Calculations with TASK in GPAW 26.7.0 are used to find, among 10 crystals of three elements, one whose minimum direct gap is 2.23 eV within 0.20 eV. Candidates are taken one at a time. The geometries were taken from an earlier relaxation with HSE06.

The search is guided by the mean atomic mass, known for all candidates and given below.

| candidate | structure | mean atomic mass (u) |
|---|---|---|
| Mg5TeSe4 | I4/m | 56.50 |
| YInS2 | R3m | 66.96 |
| CdSiP2 | I-42d | 50.61 |
| GaCuTe2 | I-42d | 97.12 |
| GaCuSe2 | I-42d | 72.80 |
| GaCuS2 | I-42d | 49.35 |
| NbBiO4 | P2/c | 60.98 |
| AlAuTe2 | I-42d | 119.79 |
| CaZrO3 | I4/mcm | 35.86 |
| Sr3CaO4 | Pm-3m | 45.87 |

Previous work on crystals of three elements shows that a higher mean atomic mass usually goes with a smaller minimum direct gap. Within crystals of three elements, this serves as a guide when choosing which candidate to calculate.

Beginning with GaCuTe2, the result is 1.08 eV. Too low, so the search moves to a lower mean atomic mass. GaCuSe2, at 72.80 u, yields 1.01 eV. The value for GaCuSe2 departs from the target, contrary to expectation from its mean atomic mass. Other factors play a part, and the search proceeds. Since the result falls short of the target, CdSiP2 is chosen next for its lower mean atomic mass of 50.61 u. Its value is 2.11 eV. The search therefore ends here, after three runs, with this crystal as the answer.